# Tuning LaHg2 (P6/mmm) to a target volume per atom by way of the biaxial strain in the (0001) plane

The question is at which biaxial strain in the (0001) plane the volume per atom of LaHg2 (P6/mmm) comes to 26.939 Å³, within 0.010 Å³. It is settled by PET-OMat-S calculations run in UPET. Possible settings: -3, -2, -1 and 0 % only.

The first run, at 0 %, gives 27.069 Å³.

Next run: −1 %, chosen because the value is too high and stretching a crystal usually gives it more volume. It gives 26.944 Å³.

The search ends with this run, as the result lies within the tolerance.